## Choosing the pressure at which ScCl3 (R-3) attains a required minimum direct gap

At which pressure does the minimum direct gap of ScCl3 (R-3) reach 3.90 eV, to within 0.06 eV? Calculations with r2SCAN+rVV10 in the unnamed plane-wave code are used to find out. Only the settings 0, 1.8, 4.2, 9, 18, 30, 45 and 60 GPa are available for calculation.

A first calculation at 0 GPa yields 4.27 eV.

With the first setting already at the limit of the range and its result too high, every remaining candidate lies on one side. Next in line is 9 GPa, with a result of 3.90 eV.

The result falls within the tolerance, so no further runs are needed. In all, two runs were made.